Aim of this experiment: find the thickness of a film with (11-20) faces that brings the ionisation energy of GeTe (R3m) to 4.599 eV (tolerance 0.010 eV). Method: PBEsol, as implemented in GPAW. Each run must use one of the settings 4.2, 8.3, 12.5 and 16.6 Å. Other settings are not available.

We start at 16.6 Å and obtain 4.684 eV.

The first run used a setting at one end of the available range, and its result came out too high. Only settings on one side are left to try, so the next run uses 8.3 Å. It gives 4.605 eV. Since this value is within the tolerance, we stop here, after two runs.